This entry searches 11 films that contain rubidium for one whose ionisation energy is 6.536 eV to within 0.100 eV. Candidates are calculated one after another with PBE, using the unnamed plane-wave code.

Earlier calculations have already provided the band gap of every candidate, summarised in the table that follows.

| candidate | crystal structure | film | band gap (eV) |
|---|---|---|---|
| RbLuSO(11-20) | R3m | 7.4 Å | 2.4 |
| RbBiO2(001) | C2/c | 7.6 Å | 2.1 |
| Rb2NiTe2(010) | Immm | 8.2 Å | 0.6 |
| RbScO2(11-20) | P6_3/mmc | 4.9 Å | 1.8 |
| RbKCl2(110) | P4/mmm | 16.4 Å | 4.8 |
| RbBH4(001) | F-43m | 13.9 Å | 5.6 |
| RbAu(110) | CsCl type | 17.8 Å | 0.7 |
| Rb2SnO2(100) | P2_12_12_1 | 5.9 Å | 1.9 |
| RbCl(001) | rock salt | 16.7 Å | 4.7 |
| RbKY2F8(11-20) | – | 8 Å, Rb at the surface | 6.4 |
| Rb2Se(110) | antifluorite | 23.0 Å | 1.5 |

For films that contain rubidium, earlier calculations indicate that where the band gap is larger, the ionisation energy is mostly higher as well. This trend steers the search.

1. The calculation for Rb2SnO2(100), the first candidate, yields an ionisation energy of 2.877 eV.
2. To bring the result up, a crystal with a larger band gap is needed, and RbBH4(001), with a band gap of 5.6 eV, gives 6.552 eV.

The value is close enough to the target of 6.536 eV, so the search ends with this crystal.